In this example we search 16 crystals that contain titanium for a minimum direct gap of 0.9 eV, allowing 0.1 eV, and we calculate the minimum direct gap of one candidate at a time with PBEsol in VASP 6.6.1. The table below gives the formation energy of every candidate, taken from earlier calculations.

```
candidate    structure  formation energy (eV/atom)
SrTi2SnO6         P4mm                       −2.81
ZrTi3O8           P2/m                       −3.20
TiSiO4           I-4m2                       −2.92
TiSn3O8           Pmmm                       −1.87
Sr2ZrTiO6       P4/mcc                       −3.32
Ba3Ti2SnO9      P4/mmm                       −2.91
CdTiO3          I4/mcm                       −2.29
Sr2TiPbO6        Fm-3m                       −2.48
TiO2              I4/m                       −3.12
TiZnO3             R3c                       −2.46
Zr2HfTiO8          P-1                       −3.42
HfTiO4            Pmmn                       −3.31
ZrHf2TiS8        I-42m                       −1.31
Ti4NiPt3Ge4        R3m                       −0.84
HfTiGeO6          Imm2                       −2.51
HfTiSiGeO8        Imm2                       −2.77
```

Within crystals that contain titanium, earlier results show that a smaller minimum direct gap is mostly found together with a higher formation energy, and we let this guide the choice.

The first candidate is HfTiSiGeO8, and the calculation gives a minimum direct gap of 1.4 eV.

This is too high, so a crystal with a higher formation energy is chosen next: CdTiO3, with a formation energy of −2.29 eV/atom. It gives 1.8 eV.

Contrary to the rule of thumb, CdTiO3 took us further from the target, which shows that the formation energy does not decide everything. The search goes on. Since the result is too high, ZrHf2TiS8 comes next. Its formation energy of −1.31 eV/atom is higher. The calculation gives 0.7 eV.

Since the value is too low, the search turns to a lower formation energy, choosing TiSn3O8 (−1.87 eV/atom). It gives 0.9 eV.

With this result inside the tolerance, we have found the crystal we were looking for.